How we set the density of TiC (rock salt) by changing the pressure

The question was at which pressure the density of TiC (rock salt) would reach 5.207 g/cm³, within 0.010 g/cm³, and we answered it with LDA calculations in Quantum ESPRESSO. Only the settings 0, 4, 8 and 12 GPa are admissible for the calculations.

At 0 GPa, the starting point, the calculation gave 5.137 g/cm³. At this point the value was too low. We knew that pressure raises the density, so we moved to 8 GPa, which gave 5.277 g/cm³. A straight line through the last two runs reached the target at about 4.0 GPa. The nearest setting available was 4 GPa, and it gave 5.208 g/cm³. This was close enough to 5.207 g/cm³, so no further runs were needed.